At which isotropic strain does CuI (zinc blende) have a shortest interatomic distance of 2.618 Å? A deviation of up to 0.004 Å is accepted. The search uses r2SCAN calculations run in the unnamed plane-wave code. Runs are possible only at the following settings: 0, +0.5, +1, +1.5, +2, +2.5 and +3 %.

A first run at 0 % gives 2.608 Å.

The last result was too low. It follows from physics that stretching the lattice lengthens the bonds. The search accordingly proceeds to +1 %. The run gives 2.634 Å.

A linear estimate from the last two runs gives about +0.38 %. The closest setting available is +0.5 %. The run there gives 2.621 Å.

This lies within the tolerance. The search ends after three runs.